Biaxial strain in the (001) plane needed for a given in-plane stress in WO3 (ReO3 type)

This entry records a search for the biaxial strain in the (001) plane at which WO3 (ReO3 type) attains an in-plane stress of -7.23 GPa to within 0.70 GPa, using rSCAN in VASP. Calculations for this entry are available only at -1, -0.5, +0.5 and +1 %.

The first run, at -0.5 %, gives -3.65 GPa.
Given that more stretching needs more tensile stress, a result that is too high calls for a move toward -1 %. The run there gives -7.52 GPa.
With this the result falls inside the tolerance, so no further runs are needed.